Si4Ge7Sn3 (R3m): the biaxial strain in the (0001) plane needed for a wanted density

I search for the biaxial strain in the (0001) plane that brings the density of Si4Ge7Sn3 (R3m) to 4.60 g/cm³ ± 0.01 g/cm³, calculating with GFN1-xTB in tblite. Runs are available at 0, +0.5, +1 and +1.5 % and at no other settings.

Starting at 0 %, I get 4.63 g/cm³. So far the result is too high. Because stretching a crystal usually lowers its density, the next run used +0.5 %. It gives 4.60 g/cm³. This meets the target within the tolerance, which ends the search after two runs.